### Finding the biaxial strain in the (100) plane that gives CuAgPdSn (Pm) a chosen density

The task is to find the biaxial strain in the (100) plane at which the density of CuAgPdSn (Pm) reaches 9.70 g/cm³, within 0.01 g/cm³. We answer this with SevenNet-0 calculations in SevenNet. The available settings are -2.4, -1.2, 0, +1.2 and +2.4 %. Calculations at any other setting cannot be requested.

A first run at −2.4 % yields 9.94 g/cm³. The next run uses 0 %. It was chosen because the value so far is too high and because stretching a crystal usually lowers its density. The result is 9.83 g/cm³. Fitting a straight line to the last two runs places the target at about +2.8 %. We take +2.4 %, the nearest available setting, which yields 9.70 g/cm³. Since this is close enough to 9.70 g/cm³, within the tolerance, no further runs are needed. The search took three runs in total.